Target: a volume per atom of 18.102 Å³ for Zr2SnC (P6_3/mmc), within 0.010 Å³, set by strain along [11-20] under uniaxial stress. Runs use PBE in VASP 6.6.1. Calculations are available only at -0.8, 0, +0.8 and +1.6 %.

Starting at +1.6 % gives 18.325 Å³. So far the value is too high, and stretching a crystal usually gives it more volume. This points to 0 %, which gives 18.177 Å³.

A straight line through the last two runs reaches the target at about -0.81 %. The nearest available setting, -0.8 %, gives 18.104 Å³. This meets the target within the tolerance, and no further runs are needed.